### Finding a crystal with a set net spin moment per atom among films with (11-20) faces

Which of 12 films with (11-20) faces has a net spin moment per atom of 0.214 μB, within 0.030 μB? I calculate the net spin moment per atom one candidate at a time with PBEsol in VASP 6.6.1. I used structures that had already been relaxed with PBE.

Earlier calculations give the density of states near the Fermi level of each candidate:

| candidate | crystal structure | film | DOS within 0.2 eV of the Fermi level (states/eV per atom) |
|---|---|---|---|
| CrNiTe2(11-20) | – | 8 Å, Te at the surface | 0.8 |
| Co2Pt3Ir(11-20) | – | 8 Å, Ir at the surface | 1.4 |
| FeCuSe2(11-20) | P3m1 | 3.9 Å | 1.0 |
| TiIn(11-20) | WC type | 4.6 Å | 0.9 |
| Ni2Au5Pd3(11-20) | – | 7 Å, Ni at the surface | 0.9 |
| CoAg(11-20) | R-3m | 9.5 Å | 1.2 |
| CdNiSe2(11-20) | R3m | 6.1 Å | 0.8 |
| KTiS2(11-20) | R-3m | 7.3 Å | 0.5 |
| CoPt(11-20) | – | 8 Å, Co at the surface | 1.3 |
| FeSb(11-20) | NiAs type | 8.0 Å | 1.4 |
| CoNiRu(11-20) | P3m1 | 6.5 Å | 1.5 |
| TiMo2N3(11-20) | – | 9 Å, Ti at the surface | 0.5 |

For films with (11-20) faces, earlier results show density of states near the Fermi level and net spin moment per atom mostly rising together: a higher density of states near the Fermi level usually means a larger net spin moment per atom. I pick candidates accordingly.

The search begins with CrNiTe2(11-20), with a net spin moment per atom of 0.685 μB.

Above the target, so the next candidate should have a lower density of states near the Fermi level. KTiS2(11-20), at 0.5 states/eV per atom, gives 0.208 μB.

The result is close enough to 0.214 μB. I take this crystal as the answer.